### Finding the biaxial strain in the (100) plane that gives Ga6SeS5 (Cm) the wanted minimum direct gap

Problem: at which biaxial strain in the (100) plane does the minimum direct gap of Ga6SeS5 (Cm) reach 1.07 eV, to within 0.01 eV? We answer this with PBE+D3(BJ) calculations in VASP 6.6.1. Keep in mind that calculations are available only at 0, +1, +2 and +3 %, so the answer has to be one of these settings.

At 0 %, the first calculation yields 1.29 eV.

Result of the first run, at an extreme setting: too high. Settings on one side are therefore excluded, and +2 % is run next. It gives 1.13 eV.

Fitting a straight line to the last two results suggests +2.7 %. Rounding to the nearest available setting, we run +3 % and get 1.07 eV.

That is close enough to the target of 1.07 eV, and the search ends after three runs.